We have 16 crystals that contain yttrium and want one with a band gap of 1.34 eV, within 0.20 eV. The band gap is calculated for one candidate at a time, with r2SCAN using VASP. Earlier calculations already give the mean nearest-neighbour distance of each candidate, as listed in the table below.

\begin{tabular}{lrr}
\hline
candidate & structure & mean nearest-neighbour distance (Å) \\
\hline
LaYO3 & C2/m & 2.30 \\
Y2TeO2 & I4/mmm & 2.48 \\
Y3Sc3Ta2O14 & C2 & 2.05 \\
Y2MgAu2Sn & P3m1 & 2.85 \\
Y4InN5 & R-3m & 2.42 \\
YMgAg & P6\_3/mmc & 2.98 \\
YAgO2 & P6\_3/mmc & 2.11 \\
YAlO3 & R-3c & 1.96 \\
YS & NiAs type & 2.79 \\
LaY3Se4 & Pm-3m & 2.93 \\
Y3Sc2InN6 & P-3m1 & 2.35 \\
Y2Sc2ZrHfO10 & Cm & 2.08 \\
YSc6GaN8 & P-1 & 2.23 \\
YSc4N5 & Immm & 2.26 \\
YTlS2 & P6\_3/mmc & 2.88 \\
YScIn2N4 & P3m1 & 2.15 \\
\hline
\end{tabular}

Earlier results for crystals that contain yttrium show that those with a larger mean nearest-neighbour distance mostly have a smaller band gap, and this guides the choice of candidates. The first candidate is Y3Sc3Ta2O14, with a band gap of 4.00 eV. Too high. Y2TeO2, with a larger mean nearest-neighbour distance of 2.48 Å, comes next. It yields 1.43 eV. That is close enough to 1.34 eV, and the search ends with this crystal.